Search over biaxial strain in the (0001) plane for a given volume per atom of Nb3AlC2 (P6_3/mmc)

For Nb3AlC2 (P6_3/mmc), the volume per atom depends on the biaxial strain in the (0001) plane. Runs with r2SCAN in the unnamed code find the biaxial strain in the (0001) plane that gives 13.618 Å³, within 0.030 Å³. The choice of setting is limited to -2, -1, 0, +1 and +2 %.

First run at 0 %. Result: 13.446 Å³. The value is too low. We know that stretching a crystal usually gives it more volume. So we move to +1 %. The result is 13.617 Å³. This is within the tolerance. The search ends.